# The volume per atom of TaW2N3 (R32) as a function of biaxial strain in the (0001) plane

The question is this. At which biaxial strain in the (0001) plane does the volume per atom of TaW2N3 (R32) reach 10.56 Å³, within 0.02 Å³? We answer it with calculations using PBEsol in VASP. Runs can only be made at 0, +1, +2 and +3 %.

The first run, at 0 %, gives 10.27 Å³.

Here the result is too low. Since stretching a crystal usually gives it more volume, we can tell where to look rather than guess. The next run uses +2 %, and it yields 10.55 Å³.

This is within the tolerance of the target, so the search ends after two runs.